The following question is considered: at which strain along [001] under uniaxial stress is a volume per atom of 16.08 Å³ obtained for Al (fcc), within 0.01 Å³? It is answered by calculations with PBEsol in the unnamed plane-wave code. The settings open to calculation are restricted to -2, -1, 0, +1 and +2 %.

The search is begun at 0 %, where 16.16 Å³ is obtained. The value obtained so far is too high. Since stretching a crystal usually gives it more volume, the next run is made at -2 %, which gives 16.03 Å³.

If the last two runs are joined by a straight line, the target is reached at about -1.2 %. The nearest setting that can be used is -1 %, where the value is 16.08 Å³. This is within the tolerance, and the search ends.